Among 11 antimony-doped crystals that contain germanium, we look for one whose change in volume per atom equals 1.239 % within 0.100 %. GPAW calculates the change in volume per atom at the PBEsol level for one candidate at a time.

The following table gives the distance to the site's neighbours of the candidates, taken from earlier calculations.

```
candidate	crystal structure	defect	mean distance to neighbours (Å)
Si8Ge3Sn	P3m1	Sb-doped, cell of 36 atoms	2.623
Ge3C2S2	P3	Sb-doped, cell of 28 atoms	2.551
Ge3PbO8	Immm	Sb-doped, cell of 24 atoms	2.007
ZrHfGe2O8	I-4m2	Sb-doped, cell of 36 atoms	1.933
SiGe5	Imm2	Sb-doped, +1% biaxial strain in the (001) plane, cell of 30 atoms	2.628
GeSe2	Fdd2	Sb-doped, cell of 36 atoms	2.709
GeSnTe2	R3m	Sb-doped, cell of 32 atoms	3.066
Si4Ge5Sn	Cm	Sb-doped, cell of 30 atoms	2.649
Si7Ge3	R3m	Sb-doped, cell of 30 atoms	2.586
SiGe2Sn	R3m	Sb-doped, cell of 28 atoms	2.638
Si2Ge3C	P3m1	Sb-doped, cell of 24 atoms	2.562
```

Earlier results show a trend within antimony-doped crystals that contain germanium. A larger distance to the site's neighbours mostly comes with a smaller change in volume per atom, which points to the next candidate.

The search begins with Sb-doped GeSnTe2. Its change in volume per atom comes out at 0.538 %.

The result falls short of the target. We move to a smaller distance to the site's neighbours and take Sb-doped GeSe2 (2.709 Å), which yields 0.570 %.

Too low. The next choice is Sb-doped Ge3C2S2, with a smaller distance to the site's neighbours of 2.551 Å, and it returns 2.133 %.

A linear estimate places the target at about 2.641 Å in distance to the site's neighbours, so we run Sb-doped SiGe2Sn, whose distance to the site's neighbours of 2.638 Å is nearest. The result is 0.377 %.

A straight line through the last two results puts the target at a distance to the site's neighbours of about 2.595 Å. The closest remaining candidate is Sb-doped Si7Ge3, at 2.586 Å, and it gives 1.191 %.

That result matches the target within the tolerance, and this crystal is the one the search looks for.